Selecting from crystals that contain palladium by bulk modulus

The question was which of 14 crystals that contain palladium had a bulk modulus of 167.02 GPa, within 5.00 GPa. The bulk modulus was calculated for one candidate at a time with MACE-MPA-0 in MACE.

Before the search, the volume per atom of every candidate was available from earlier work, and these values were tabulated as follows.

\begin{tabular}{lr}
\hline
candidate & volume per atom (Å³) \\
\hline
AuPdSn4Bi4 (C2) & 28.030 \\
NiPdPt (P3m1) & 14.243 \\
AuPdSnBi (P3m1) & 23.482 \\
Co4NiPdGe2O8 (C2/m) & 11.016 \\
InAuPdSn (P3m1) & 21.996 \\
FePd3 (C2/m) & 14.843 \\
NiPd3Ge4 (Cc) & 15.825 \\
Co4Ni8PdPt (P2/m) & 11.785 \\
CoNiPd2Si2Sn2 (Pm) & 16.047 \\
Ni3PdSi8 (Cmmm) & 14.269 \\
Co5Pd2 (C2/m) & 12.355 \\
CoNiPdSi6 (P3m1) & 14.189 \\
Fe3Pd4Pt (P4/mmm) & 14.486 \\
CoNiPdRuSi8 (Cm) & 14.403 \\
\hline
\end{tabular}

Among crystals that contain palladium, earlier results had shown that a larger volume per atom was mostly accompanied by a lower bulk modulus. I used this to choose the next candidate. First, NiPdPt was calculated, with a result of 199.83 GPa. This was too high, so a crystal with a larger volume per atom was tried next: CoNiPd2Si2Sn2, with a volume per atom of 16.047 Å³. It gave 103.59 GPa. Based on a linear estimate from the last two results, the target corresponded to a volume per atom of about 14.858 Å³. Next came FePd3, the nearest remaining candidate (14.843 Å³), which gave 164.18 GPa. This crystal therefore matched the target of 167.02 GPa, and the search was complete after three runs.